This part asks at which biaxial strain in the (001) plane the density of states near the Fermi level of Fe (I4/mmm) comes to 1.24 states/eV per atom, with a tolerance of 0.01 states/eV per atom. To answer this, calculations were run with vdW-DF-C09 in SIESTA. The crystal structures used here had been relaxed beforehand with a different method, PBE. It should be kept in mind that runs are possible only at -1, 0, +1 and +2 %.

The value at 0 %, the first setting tried, is 1.29 states/eV per atom. Because the result is too high and the direction is not yet known, a second run is made at -1 %. This gives 1.23 states/eV per atom. This result is close enough to the target of 1.24 states/eV per atom, and the search stops after two runs.